At which biaxial strain in the (001) plane does the mean nearest-neighbour distance of CoPtSiGe (Pm) reach 2.388 Å, within 0.001 Å? Calculations with PBE in VASP 6.6.1 are used to answer this question. Within this study, a crystal can be computed at -1.5, -0.75, 0, +0.75 and +1.5 % only.

A first calculation at 0 % yields 2.384 Å. It is well established that stretching a crystal usually moves its atoms apart. As the current result was too low, the setting +0.75 % was the sensible next choice, and it returned 2.388 Å. The result falls within the tolerance, which concludes the search.